We have 14 crystals that contain cadmium, and we want to find one with a band gap of 2.532 eV, within 0.100 eV. The band gap is calculated with r2SCAN in GPAW 26.7.0, one candidate at a time. The crystal structures used here were relaxed beforehand with a different method, PBEsol.

The table below lists the mean atomic mass of each candidate, which is already known:

\begin{tabular}{lr}
\hline
candidate & mean atomic mass (u) \\
\hline
MnCdSe2 (P3m1) & 81.32 \\
CdSnS2 (P4/mmm) & 73.81 \\
Cd2SeS (P-4m2) & 83.96 \\
MgSc2Ga2CdO8 (Pm) & 35.29 \\
Al2CdS4 (spinel) & 42.09 \\
MnZnCdSe3 (Imm2) & 78.27 \\
CdSnPbTe3 (Cm) & 136.85 \\
MgZn2Cd2HgO6 (Cm) & 56.37 \\
Cd2GeSnP4 (I-4) & 67.51 \\
KCdCl3 (cubic perovskite) & 51.57 \\
Cd2BiCl (R3m) & 117.31 \\
Ba3CdSiGe4 (Cm) & 93.67 \\
Zn2Cd2TeSe3 (Cm) & 90.01 \\
Ga2CdS4 (spinel) & 54.30 \\
\hline
\end{tabular}

Among crystals that contain cadmium, a higher mean atomic mass mostly goes together with a smaller band gap, as earlier results show. This gives us a useful hint for choosing the next candidate.

We begin the search with Ba3CdSiGe4. The result is 0.000 eV.

Too low. So the next pick has a lower mean atomic mass. MgSc2Ga2CdO8, with 35.29 u, gives 3.014 eV.

Joining the last two results with a straight line points to a mean atomic mass near 44.63 u. We choose Al2CdS4, whose mean atomic mass of 42.09 u is closest, and get 3.005 eV.

Since the value exceeds the target, the next candidate should have a higher mean atomic mass. The calculation for Ga2CdS4, whose mean atomic mass is 54.30 u, gives 1.942 eV.

A linear estimate from the last two results suggests a mean atomic mass of about 47.52 u. Among the crystals still left, KCdCl3 is nearest, at 51.57 u. Its result is 2.566 eV.

This lies close enough to 2.532 eV, so the search ends with this crystal after five runs.